At what strain along [0001] under uniaxial stress does the uniaxial stress of FeRuBi2O6 (R3) reach -0.791 GPa, within 0.090 GPa? We answer this with PBE calculations in VASP 6.6.1. Only -1.6, -0.8, +0.8 and +1.6 % can be used as settings for the runs.

At -0.8 % the result is -0.292 GPa. The current value is too high. As more stretching needs more tensile stress, -1.6 % is the sensible next step, and it gives -0.808 GPa. This is close enough to -0.791 GPa, and the search ends after two runs.